Search for the strain along [111] under uniaxial stress that gives Si (diamond) the wanted minimum optical phonon frequency

The aim is to find the strain along [111] under uniaxial stress at which Si (diamond) has a minimum optical phonon frequency of 503.9 cm⁻¹ (within 1.0 cm⁻¹), using PET-OMAD-S calculations carried out with UPET. Only the settings -2, -1, +1 and +2 % were accessible in the calculations.

A value of 500.9 cm⁻¹ is obtained in the first run, at +1 %.

With the result too low and no direction yet known, a second calculation at -1 % gives 507.6 cm⁻¹. Between the adjacent settings -1 % and +1 % the results enclose 503.9 cm⁻¹ without either lying within the tolerance. A linear estimate between them gives about +0.1 %. The closest of the computed results is 500.9 cm⁻¹, obtained for +1 %.